The task is to find, among 11 crystals of space group P4/mmm that contain iridium, a crystal with a formation energy of -0.586 eV/atom, within 0.080 eV/atom. Candidates are calculated one after another with r2SCAN in VASP. Each candidate's mean atomic mass is available beforehand and is shown in the table.

```
candidate  mean atomic mass (u)
Ca2IrSnO6                  48.7
Sc2PtIr                   119.3
Al2RhIr                    87.3
Al2Ir                      82.1
Ba2TaIrO6                  74.4
Hg2Ir                     197.8
GaIrRe6                   172.4
La2In8Ir                  126.2
Ni3IrSi8                   49.4
CoIrSi4                    60.6
TiCo2Ir                    89.5
```

In earlier results for crystals of space group P4/mmm that contain iridium, the mean atomic mass and the formation energy mostly rise together: a higher mean atomic mass goes with a higher formation energy. This is used to select the next candidate.

The calculation for GaIrRe6, the first candidate, yields 0.101 eV/atom.

Since the value lies above the target, La2In8Ir follows, with its lower mean atomic mass of 126.2 u. It yields -0.559 eV/atom.

The result falls within the tolerance, and the search among the crystals stops here after two runs.